This page tracks a search for the biaxial strain in the (010) plane that brings the density of CsRbBi2F8 (P2/m) to 5.747 g/cm³ within 0.006 g/cm³, with each run done in the unnamed code at the PBEsol level. Runs are only possible at the following settings: -1, -0.5, 0, +0.5 and +1 %.

A first run at 0 % comes out at 5.778 g/cm³. Our current value is too high. Physics points the way here: stretching a crystal usually lowers its density. Following that, we moved to +1 % and obtained 5.712 g/cm³. A linear estimate based on the last two runs suggests about +0.47 %, so the next run is at +0.5 %, which comes out at 5.745 g/cm³. The result is within the tolerance, which completes the search after three runs.